We want the biaxial strain in the (100) plane at which Hf2TiSiO8 (Cmm2) has a mean nearest-neighbour distance of 1.920 Å, to within 0.002 Å, and we find it with PET-OMat-S calculations in UPET 0.3.1. Runs are possible at -2, -1, 0, +1 and +2 %, and at no other settings.

We start at 0 % and get 1.907 Å. With the current value too low, we can use a simple physical fact. Stretching a crystal usually moves its atoms apart. Following this, the search moves to +2 % and obtains 1.929 Å. On a straight line through the last two points, the target sits at about +1.2 %. The closest setting available is +1 %, with a result of 1.921 Å. That is close enough, and the search ends.